We ask what share of Lu replaced by Sc brings the lattice parameter c of Lu3TaO7 (C222_1) to 7.2822 Å, allowing a deviation of 0.0040 Å. The answer is sought through calculations with PBEsol in VASP. The calculations, however, can be carried out only at the settings 0, 33.3, 66.7, 83.3 and 100 %, and the answer must therefore be sought among these values.

A first calculation at 33.3 % yields 7.2745 Å. Being too low, this calls for a change of setting, but its direction cannot be told from one run. A second run at 66.7 % gives 7.2479 Å. As the result has moved away from the target, the search turns back to 0 %, on the other side, where the result is 7.2959 Å. Between 0 % and 33.3 % there is no further setting to try, and neither of them brings the result within the tolerance of the target. The closest approach is that of 33.3 %, which gives 7.2745 Å. If the result varied linearly between the two, it would reach 7.2822 Å at about 21 %.